The question for this part of the work was which of 11 crystals of space group Amm2 reaches a density of 6.62 g/cm³, within 0.20 g/cm³. We answered it with MACE-MPA-0 calculations in MACE 0.3.16, one candidate after another.

The table below gives the mean atomic mass of each candidate, which was known before the search began.

| candidate | mean atomic mass (u) |
|---|---|
| Al2In4B2Sb3As5 | 79.67 |
| Li4Ru3MoP4 | 45.90 |
| Al3BSb2As2 | 60.64 |
| Ni2Pd2PtRuSi3 | 78.96 |
| Y2Fe5Ni5 | 62.54 |
| ZrHfPb2O6 | 78.01 |
| BaZr2PbO6 | 62.30 |
| Sr3CaZn2N4 | 48.97 |
| SrCaSn2O6 | 46.11 |
| Mg2Pb4TeSe4S | 112.75 |
| MnFeNi2PdPt3 | 114.98 |

Among crystals of space group Amm2, a higher mean atomic mass has generally gone together with a higher density in earlier results, so the search was steered accordingly.

Our starting point was MnFeNi2PdPt3, for which the calculation gave 13.72 g/cm³. With the value above the target, we moved to Al3BSb2As2, whose mean atomic mass of 60.64 u is lower, and found 4.29 g/cm³. Following a straight line through the previous two results, we looked for a mean atomic mass near 74.07 u. The best match left was ZrHfPb2O6, with 78.01 u, and it gave 8.71 g/cm³. A straight line through the last two results puts the target at a mean atomic mass of about 69.80 u. Of the remaining candidates, Y2Fe5Ni5 comes nearest with 62.54 u, and it gave 7.24 g/cm³. A linear estimate from the latest two points places the target at a mean atomic mass of about 56.02 u, and BaZr2PbO6, whose mean atomic mass of 62.30 u is closest among those left, gave 6.74 g/cm³. That matches the target of 6.62 g/cm³, and the search was complete.